Among 9 crystals that contain zinc, one with an effective electron mass of 0.229 mₑ, within 0.007 mₑ, is sought. Candidates are calculated one at a time with GLLB-SC in GPAW 26.7.0. The crystal structures were relaxed beforehand with PBE.

Earlier calculations provide the minimum direct gap of every candidate, listed below.

| candidate | structure | minimum direct gap (eV) |
|---|---|---|
| MgZnO2 | P3m1 | 3.873 |
| Zn2CdHgTe4 | Cm | 0.740 |
| Zn2Hg3PbS6 | P3m1 | 1.101 |
| Y4MgZnSe8 | F-43m | 1.843 |
| Zn2TeS | P-4m2 | 1.694 |
| Zn2GeSnN4 | Pc | 1.512 |
| Zn3Cd3TeSe3S2 | P31m | 1.744 |
| ZnGa2Se4 | I-4 | 2.402 |
| Zn5Te3Se2 | Cm | 1.534 |

For crystals that contain zinc, earlier results link a larger minimum direct gap mostly to a larger effective electron mass. The search uses this to choose candidates.

For Zn3Cd3TeSe3S2, the first candidate, the effective electron mass is 0.118 mₑ. Since the value is too low, the search moves to a larger minimum direct gap: ZnGa2Se4 (2.402 eV), giving 0.158 mₑ. A straight line through the last two points calls for a minimum direct gap of about 3.570 eV. MgZnO2, whose minimum direct gap is 3.873 eV, comes nearest and gives 0.328 mₑ. Search ended without a match after three runs. From the results and the search rule, the wanted crystal should have a minimum direct gap between 2.402 eV and 3.873 eV, but no untried candidate falls in that range. Closest result: ZnGa2Se4, at 0.158 mₑ.